# The mean nearest-neighbour distance of SnSe (rock salt) as a function of biaxial strain in the (110) plane

At what biaxial strain in the (110) plane does the mean nearest-neighbour distance of SnSe (rock salt) reach 3.010 Å within 0.002 Å? Runs with rSCAN in VASP 6.6.1 settle this. Calculations are available only at -2.4, -1.2, 0, +1.2 and +2.4 %, so the answer must be chosen from these settings.

At 0 %, the starting point, the result is 3.004 Å.

Because stretching a crystal usually moves its atoms apart, a value that is too low calls for a move to +2.4 %. That setting gives 3.016 Å.

A straight line through the two latest results gives about +1.2 % for the target. The nearest available setting, +1.2 %, yields 3.010 Å.

The result is within the tolerance, which ends the search after three runs.